## Selection by surface energy among films with (10-10) faces

PET-OMat-S calculations in UPET, one candidate at a time, seek a surface energy of 1.7 J/m² (within 0.1 J/m²) among 12 films with (10-10) faces. The table lists the mean nearest-neighbour distance of each candidate, as obtained in earlier calculations.

```json
[
  {"candidate": "ThGaRh(10-10)", "crystal structure": "P-62m", "film": "12.3 Å", "mean nearest-neighbour distance (Å)": 2.7519},
  {"candidate": "ZrHfSn(10-10)", "crystal structure": "P-62m", "film": "20.0 Å", "mean nearest-neighbour distance (Å)": 2.9288},
  {"candidate": "Hf3CN2(10-10)", "crystal structure": "P-3m1", "film": "8.3 Å", "mean nearest-neighbour distance (Å)": 2.1411},
  {"candidate": "Zr2CN(10-10)", "crystal structure": "R-3m", "film": "3.8 Å", "mean nearest-neighbour distance (Å)": 2.1417},
  {"candidate": "GeSn2C(10-10)", "crystal structure": "P6_3mc", "film": "13.5 Å", "mean nearest-neighbour distance (Å)": 2.3387},
  {"candidate": "NiPd(10-10)", "crystal structure": "R-3m", "film": "4.6 Å", "mean nearest-neighbour distance (Å)": 2.4578},
  {"candidate": "V2AlC(10-10)", "crystal structure": "P6_3/mmc", "film": "10.1 Å", "mean nearest-neighbour distance (Å)": 2.1719},
  {"candidate": "ZrOs2(10-10)", "crystal structure": "P6_3/mmc", "film": "9.0 Å", "mean nearest-neighbour distance (Å)": 2.6622},
  {"candidate": "NiCu(10-10)", "crystal structure": "R-3m", "film": "4.3 Å", "mean nearest-neighbour distance (Å)": 2.3941},
  {"candidate": "Co2Rh(10-10)", "crystal structure": "CdI2 type", "film": "6.8 Å", "mean nearest-neighbour distance (Å)": 2.4119},
  {"candidate": "RuMoP(10-10)", "crystal structure": "P-62m", "film": "5.2 Å", "mean nearest-neighbour distance (Å)": 2.3828},
  {"candidate": "HfNi2Sb(10-10)", "crystal structure": "P6_3/mmc", "film": "7.3 Å", "mean nearest-neighbour distance (Å)": 2.4333}
]
```

The choice is guided by earlier results for films with (10-10) faces: where the mean nearest-neighbour distance is larger, the surface energy is mostly lower.

Starting with HfNi2Sb(10-10) gives 1.9 J/m². To bring the value down, ZrOs2(10-10) with a larger mean nearest-neighbour distance (2.6622 Å) is calculated next: 2.5 J/m². ZrOs2(10-10) moved the result away from the target, so the mean nearest-neighbour distance is not the only factor. The search continues. Since the value is too high, the search moves to a larger mean nearest-neighbour distance: ZrHfSn(10-10) (2.9288 Å), giving 1.7 J/m². The result is within the tolerance, and this crystal is the one sought.